We seek, among 17 crystals of space group R3m, a crystal whose formation energy equals -1.2267 eV/atom to within 0.0500 eV/atom, calculating the formation energy of each candidate in turn with VASP 6.6.1 using PBEsol.

The mean nearest-neighbour distance of each candidate is known from earlier calculations and is listed in the following table.

| candidate | mean nearest-neighbour distance (Å) |
|---|---|
| Zn4CdTe2Se3 | 2.5086 |
| Si2GeSn2 | 2.5308 |
| CoRuSi2Sb2 | 2.5227 |
| MgCdAsI | 2.6308 |
| Sn6BiAs | 2.8931 |
| CsSe3Cl | 2.6671 |
| ZrNbSiC | 2.3420 |
| Rb2IBrO6 | 2.0104 |
| Ga5AsP4 | 2.3606 |
| AuBiAsCl | 2.7520 |
| Hg4SnTe4Se | 2.9559 |
| ScSbO3 | 2.0209 |
| ZrSi3GeSnN8 | 1.9097 |
| HfTi3C3N | 2.1607 |
| In3Au2Sb | 2.8304 |
| HfTiNb2C4 | 2.2145 |
| LiSbSO | 2.4215 |

For crystals of space group R3m, earlier results show that the mean nearest-neighbour distance and the formation energy mostly rise together, with a larger mean nearest-neighbour distance usually coinciding with a higher formation energy, and the search made use of this.

Beginning with MgCdAsI, one obtains a formation energy of -0.4679 eV/atom.

Because the last value is too high, HfTiNb2C4 is chosen next for its smaller mean nearest-neighbour distance of 2.2145 Å, yielding -0.8113 eV/atom.

As the result exceeds the target, the search turns to a crystal with a smaller mean nearest-neighbour distance, namely ScSbO3 (2.0209 Å), and obtains -2.4685 eV/atom.

Joining the last two results by a straight line suggests a mean nearest-neighbour distance near 2.1660 Å. The nearest remaining candidate is HfTi3C3N, with 2.1607 Å, for which the result is -1.2033 eV/atom.

The crystal thus satisfies the requirement, and the search concluded after four runs.